**Matching a target maximum zone-centre phonon frequency without LO shift within a set of crystals that contain zinc**

Sought: which of 13 crystals that contain zinc has a maximum zone-centre phonon frequency without LO shift of 303 cm⁻¹, within 10 cm⁻¹. The maximum zone-centre phonon frequency without LO shift is calculated with SevenNet-l3i5 in SevenNet 0.13.0, one candidate at a time.

The mean atomic mass of each candidate is already known and is listed below.

| candidate | structure | mean atomic mass (u) |
|---|---|---|
| Zn4Cu2AuPt | Pmmm | 98 |
| La6ZnGeC2 | P4/mmm | 100 |
| Zr4Ti4ZnAg3 | I4mm | 79 |
| ZnHgPb6S8 | P2/m | 110 |
| Zn4Te3Se | P3m1 | 90 |
| Zn2AgAuPd2 | P-6m2 | 108 |
| ZnAg2SiS4 | Pmn2_1 | 55 |
| ZnCd3 | Cu3Au type | 101 |
| Zn4SiSnO8 | F-43m | 38 |
| ZnHgF3 | R-3c | 65 |
| La6ZnSiC2 | P4/mmm | 95 |
| ZnTe | zinc blende | 96 |
| Zn4CdSnO6 | Cm | 49 |

The choice was guided by earlier results for crystals that contain zinc: where the mean atomic mass is higher, the maximum zone-centre phonon frequency without LO shift is mostly lower.

For ZnAg2SiS4, taken first, the maximum zone-centre phonon frequency without LO shift is 494 cm⁻¹. Too high. Next comes Zr4Ti4ZnAg3, whose mean atomic mass is higher (79 u). Result: 205 cm⁻¹. A linear estimate from the last two results places the target near a mean atomic mass of 71 u. The closest remaining candidate, ZnHgF3 at 65 u, gives 455 cm⁻¹. Between 65 u and 79 u is where the mean atomic mass of the wanted crystal is expected to lie, according to the results obtained and the rule followed. No untried candidate is found there, so the search is ended without a match. Of the crystals computed, Zr4Ti4ZnAg3 came closest, at 205 cm⁻¹. In total, three runs were made.